# The lattice parameter c of Hg2GeSnO5 (P3m1) as a function of pressure

At what pressure would the lattice parameter c of Hg2GeSnO5 (P3m1) reach 15.7082 Å, within 0.0500 Å? Calculations with r2SCAN+D3(BJ) in VASP 6.6.1 were used to find out. Only a fixed set of settings was available for the simulations: 0, 1.5, 3 and 4.5 GPa.

The first run, at 0 GPa, gave 16.1701 Å. With the current value too high, the search drew on a basic fact: pressure usually shortens the lattice parameters. Following it, the next run was made at 3 GPa and gave 15.4026 Å. Drawing a straight line through the two latest results suggested about 1.8 GPa. The nearest setting, 1.5 GPa, gave 15.7064 Å. This matched 15.7082 Å closely enough, and the search was complete.

The table below lists every run described above, in the order in which it was made.

| pressure (GPa) | c (Å) |
|---|---|
| 0 | 16.1701 |
| 3 | 15.4026 |
| 1.5 | 15.7064 |